At which biaxial strain in the (001) plane does the mean nearest-neighbour distance of ReMoO6 (P4/mmm) reach 1.9046 Å, within 0.0010 Å? This was determined by PBE calculations in CP2K. Results can be obtained at 0, +0.8, +1.6 and +2.4 %, but not at intermediate or further settings.

The search begins at 0 %, where the result is 1.8778 Å. The result up to this point is too low. Given that stretching a crystal usually moves its atoms apart, the setting +1.6 % is taken next, and it gives 1.8954 Å. Fitting a straight line to the two most recent points suggests about +2.44 %. The closest setting that can be used is +2.4 %, where the result is 1.9042 Å. This result is close enough to the target, within the stated tolerance, and the search ends at this point.